The question was which of 10 crystals of space group I-4m2 had a longitudinal speed of sound of 5.456 km/s, within 0.070 km/s. The longitudinal speed of sound was calculated with PBE in Quantum ESPRESSO 7.5, one candidate at a time. For every candidate, the mean atomic mass had been known beforehand. The values are given below.

```
candidate   mean atomic mass (u)
Al2GaSbAs2                 65.88
Al3As2P                    43.63
AlGa2SbAs2                 73.01
AlGa2As3                   65.20
LaScAs2O8                  38.48
NaLiPtH4                   32.72
Na2LaLuO4                  52.98
AlGa2P3                    43.23
B3PN2                      15.24
Al2GaAs2P                  50.75
```

In choosing among the candidates, use was made of earlier results for crystals of space group I-4m2: those with a higher mean atomic mass had mostly shown a lower longitudinal speed of sound.

A first calculation, for Al3As2P, gave a longitudinal speed of sound of 6.330 km/s. The value lay above the target. The next candidate therefore had a higher mean atomic mass: Al2GaAs2P, with 50.75 u, which gave 5.839 km/s. A linear estimate from the last two results placed the target near a mean atomic mass of 56.30 u. The closest remaining candidate was Na2LaLuO4, with 52.98 u, which gave 5.067 km/s. The search ended without a match. Taken together with the rule that had guided it, the results indicated that the desired crystal would have its mean atomic mass between 50.75 u and 52.98 u, yet none of the candidates still untried fell within that range. The nearest value obtained was that of Al2GaAs2P, at 5.839 km/s.